# Going through films with (110) faces that contain tantalum for one with the wanted surface energy

This search goes through 13 films with (110) faces that contain tantalum looking for a surface energy of 2.581 J/m² (tolerance 0.060 J/m²). Each candidate is calculated on its own, using PBEsol in VASP.

For a start, here is the mean nearest-neighbour distance of each candidate from earlier calculations.

```
candidate        crystal structure    film  mean nearest-neighbour distance (Å)
TiTa2W2C5(110)              I4/mmm   6.6 Å                                 2.10
TaVC2(110)                  P4/mmm   8.6 Å                                 2.06
HfTaB2(110)                 P4/mmm   9.3 Å                                 2.29
TiTaSi2Ge2(110)               F222   6.3 Å                                 2.46
ScTaAlGa(110)                 Pmm2   7.1 Å                                 2.72
Ti2TaWN2(110)                 P4mm   4.3 Å                                 2.00
Ta(110)                        bcc  18.6 Å                                 2.80
TaVRu2(110)                 P4/mmm   4.1 Å                                 2.51
TaNbMo2(110)               Heusler   6.8 Å                                 2.73
TiTaNbC3(110)                 I4mm   6.6 Å                                 2.12
TaAlOs2(110)               Heusler   4.4 Å                                 2.55
TaW3(110)                    Fm-3m   9.0 Å                                 2.68
TaWMo2(110)                Heusler   9.0 Å                                 2.67
```

Among films with (110) faces that contain tantalum, a larger mean nearest-neighbour distance mostly goes with a higher surface energy in earlier results. We use that to guide the choice. The first run is ScTaAlGa(110), giving 1.605 J/m². That falls short. Trying a larger mean nearest-neighbour distance with Ta(110) (2.80 Å) gives 2.595 J/m². That matches 2.581 J/m² within the tolerance, so this is our crystal.